# Finding a match for a specified mean nearest-neighbour distance among crystals of space group Pmm2

To find a crystal among 13 crystals of space group Pmm2 whose mean nearest-neighbour distance equals 2.251 Å within 0.030 Å, we calculated the mean nearest-neighbour distance candidate by candidate using PBE in VASP 6.6.1.

The known values of the mean atomic mass for the candidates are collected in the following table.

```
candidate     mean atomic mass (u)
Mg2TiSnO6                     31.1
B4Sb3N                        52.8
GdScO3                        50.0
Ag2AuSn                      132.9
VCrW2N4                       65.8
SiPb2C                       113.6
TiV2MoSi8                     39.2
Ta2V3Mo3                     100.3
Y2Sc3Al2InN8                  37.1
MnCoPd3Pt3                   127.3
Al3BN4                        18.5
NaLiTa2O6                     48.8
CuAuPtRu                     139.2
```

Earlier results for crystals of space group Pmm2 link a higher mean atomic mass to a larger mean nearest-neighbour distance in most cases, and this tendency served as a guide in choosing among them. The initial calculation, for GdScO3, gives 2.163 Å. This is below the target, so we turned to a crystal with a higher mean atomic mass, namely VCrW2N4 (65.8 u), which gives 2.109 Å. The value for VCrW2N4 departs further from the target, against the expected trend, so the mean atomic mass evidently does not determine the outcome on its own. We nevertheless continued the search. As the value lies below the target, the search continued with SiPb2C, which has a higher mean atomic mass of 113.6 u and gives 2.249 Å. This crystal is therefore the one sought, and the search ended after three runs.